Here, 13 crystals that contain hafnium are candidates. One of them should have a band gap of 4.374 eV, within 0.200 eV. The candidates are calculated one by one with LDA, using GPAW 26.7.0. For each candidate, formation energy has already been calculated. The results are given in the table.

```
candidate              formation energy (eV/atom)
Ba4Zr3HfO12 (Im-3m)                       −3.6905
Mg3Hf3Tl2 (Amm2)                          −0.0211
HfAlAu2 (Heusler)                         −0.5846
MgHfO3 (P4mm)                             −3.1444
HfPdGe (half-Heusler)                     −0.7950
Zr2HfFe (P4/mmm)                          −0.1111
HfTiTaN3 (P-3m1)                          −1.8675
ZrHfO4 (Cmmm)                             −3.8108
Sr2HfGeO6 (Fm-3m)                         −3.2041
HfO2 (P4_2/nmc)                           −3.8681
Hf2TaWO8 (Cmmm)                           −3.1059
LaHfPt2 (Amm2)                            −0.9433
Ba2HfPbO6 (P4/mmm)                        −2.8751
```

It has been found for crystals that contain hafnium that, where the formation energy is higher, the band gap is mostly smaller. This guides the search.

First, HfAlAu2 is calculated. The result is 0.000 eV. The result is too low. A lower formation energy is therefore sought. HfO2 is chosen (−3.8681 eV/atom), and it gives 4.461 eV. The target of 4.374 eV is met by this crystal. The search stops here.